The aim was to find which of 11 crystals of three elements had a maximum zone-centre phonon frequency without LO shift of 340.47 cm⁻¹, within 20.00 cm⁻¹. The maximum zone-centre phonon frequency without LO shift was calculated with PBEsol in VASP 6.6.1, one candidate at a time. The table below gave the known mean atomic mass of each candidate.

| candidate | structure | mean atomic mass (u) |
|---|---|---|
| AlCuTe2 | R-3m | 86.4 |
| TaWC2 | P-3m1 | 97.2 |
| GaNO4 | I-4 | 24.6 |
| Ga5AsP4 | I-4 | 54.7 |
| SnSiO4 | Pc | 35.1 |
| MnNiF4 | Cmmm | 31.6 |
| Ti2NCl | P-3m1 | 36.3 |
| CuAuSn2 | Pmma | 124.5 |
| LaFeSi | P4/nmm | 74.3 |
| K4TiSe4 | P-43m | 57.8 |
| MgAlRh2 | Heusler | 64.3 |

For crystals of three elements, earlier results showed that the maximum zone-centre phonon frequency without LO shift was mostly lower where the mean atomic mass was higher. The search made use of this.

Calculation began with MnNiF4, whose maximum zone-centre phonon frequency without LO shift came out at 440.54 cm⁻¹. Since the value was above the target, the search moved to a higher mean atomic mass with Ti2NCl, at 36.3 u, which gave 585.22 cm⁻¹. Against the rule of thumb, the result for Ti2NCl lay further from the target than before. The mean atomic mass thus did not account for everything, and the search proceeded. Since the value was above the target, the search moved to a higher mean atomic mass with MgAlRh2, at 64.3 u, which gave 346.91 cm⁻¹. The search ended with MgAlRh2, whose result of 346.91 cm⁻¹ met the target. In total, three runs were made.